The task is to find the biaxial strain in the (0001) plane at which Mo2Te2SeS (P3m1) has an in-plane stress of 3.0 GPa, within 0.3 GPa, using PBE+D3(BJ) in GPAW 26.7.0. Calculations are available only at the following settings: -1.5, -0.75, +0.75 and +1.5 %.

Starting at -1.5 %, the value comes out as -3.3 GPa. The result is too low, and because more stretching needs more tensile stress, the next setting is -0.75 %. It yields -1.6 GPa.

Drawing a straight line through the last two results puts the target near +1.28 %. At +1.5 %, the nearest setting, the value is 2.9 GPa. The result meets the target of 3.0 GPa within the tolerance, so no further run is needed. The search took three runs.